The density is to be calculated, candidate by candidate, for 12 crystals of space group P-43m until one matches 6.991 g/cm³ within 0.100 g/cm³. All runs use SCAN+rVV10 in VASP.

The following table gives the known mean atomic mass of every candidate.

```
candidate    mean atomic mass (u)
Ga3InAs4                     78.0
Cd4Te3S                     108.1
In4Bi3As                    145.1
Sc3InN4                      38.2
GaIn3As4                     89.2
ScIn3N4                      55.7
Li8Al3GaRh4                  38.6
GaAl3As4                     56.3
ZnHg3S4                      99.4
Zn3HgS4                      65.6
In4BiAs3                    111.6
Al3GaSb4                     79.7
```

Earlier results for crystals of space group P-43m show that a higher mean atomic mass mostly goes with a higher density, which guides the choice of candidates. For Ga3InAs4, the first candidate, the density comes out as 5.419 g/cm³. This is too low, so a crystal with a higher mean atomic mass follows: In4Bi3As, with 145.1 u. It gives 6.926 g/cm³. In4Bi3As meets the target with 6.926 g/cm³, after two runs.